Here it is shown how one of 12 films that contain chromium can be found with a surface energy within 0.1 J/m² of 2.8 J/m². Each calculation is made with PBEsol in VASP and covers a single candidate. Earlier calculations have provided the mean nearest-neighbour distance of all candidates. They are collected in the following table.

| candidate | crystal structure | film | mean nearest-neighbour distance (Å) |
|---|---|---|---|
| CrGeTe2(001) | Pnnm | 6.1 Å | 2.78 |
| CrMoSi2(001) | P2_1 | 4.7 Å | 2.33 |
| CrSi2(0001) | P6_222 | 6.3 Å | 2.40 |
| CrGe(001) | P2_13 | 4.7 Å | 2.26 |
| CrAgTe2(11-20) | P-3m1 | 6.3 Å | 2.68 |
| Cr2SbAs(100) | Pmn2_1 | 7.3 Å | 2.49 |
| CrFe4(100) | C2/m | 17.2 Å | 2.38 |
| CrFeSb2(10-10) | P-3m1 | 10.2 Å | 2.56 |
| Ti2CrN3(001) | Immm | 17.5 Å | 2.03 |
| CrSb(11-20) | NiAs type | 7.9 Å | 2.65 |
| Cr2SbTe(11-20) | P-6m2 | 4.0 Å | 2.65 |
| CrFeAs2(010) | Pmc2_1 | 18.1 Å | 2.33 |

From earlier results it is known that, for films that contain chromium, the surface energy is mostly lower when the mean nearest-neighbour distance is larger. This rule, which is limited to films that contain chromium, is followed here.

First, CrFeSb2(10-10) is calculated, and a value of 1.3 J/m² is found.

A smaller mean nearest-neighbour distance should bring the value up, so CrGe(001) is chosen, with 2.26 Å. Its result is 1.4 J/m².

This result is too low, so a crystal with a smaller mean nearest-neighbour distance is chosen next: Ti2CrN3(001), whose mean nearest-neighbour distance is 2.03 Å. It gives 2.8 J/m².

The crystal that was sought has thus been found.